At which share of Te replaced by P does the mean nearest-neighbour distance of LaTe (rock salt) reach 3.262 Å, within 0.010 Å? Calculations with optB88-vdW in CP2K are used to answer this. Calculations are available at 0, 25, 50, 75 and 100 % and at no other settings.

We begin at 75 %, where the calculation yields 3.092 Å. Because one result cannot indicate the direction, and this one lies below the target, a second point at 100 % is calculated. It comes out at 3.033 Å. Drawing a straight line through the two latest points, one expects the target at roughly 3 %. At 0 %, the nearest setting available, the calculation gives 3.258 Å. That is close enough to the target of 3.262 Å, so no further run is needed.